## A worked search through crystals of space group I-42d for a given band gap

Here it is shown how one of 8 crystals of space group I-42d can be found with a band gap within 0.1 eV of 3.9 eV. Each calculation is made with PBE in ABINIT and covers a single candidate. Before the search is started, the known values of volume per atom for the candidates are listed, taken from earlier calculations.

```
candidate  volume per atom (Å³)
LiPN2                       9.5
ZnSnAs2                    26.3
AlAgTe2                    31.5
AlAgS2                     21.7
ZnGeAs2                    23.5
ZnBeSe2                    20.2
ZnSiAs2                    22.2
ZnBeO2                      9.2
```

The choice of candidates can be guided by earlier results for crystals of space group I-42d. In those, the band gap was mostly smaller when the volume per atom was larger.

1. The calculation is first made for ZnGeAs2, giving 0.0 eV.
2. This result is too low, so a crystal with a smaller volume per atom is chosen next: LiPN2, whose volume per atom is 9.5 Å³. It gives 3.8 eV.

With this crystal the target is reached, so no further candidates need to be calculated.